Search for the share of Si replaced by Ge that gives SiO2 (P6_3/mmc) a target lattice parameter a

Target: a lattice parameter a of 5.396 Å for SiO2 (P6_3/mmc), within 0.020 Å, reached by adjusting the share of Si replaced by Ge. Each run is an LDA calculation in the unnamed code. Runs are restricted to the settings 0, 25, 50, 75 and 100 %.

First, 25 % is tried, giving 5.300 Å.

Too low. Since one run does not show which way to go, 50 % is tried next and gives 5.394 Å.

This is close enough to the target. The search was completed in two runs.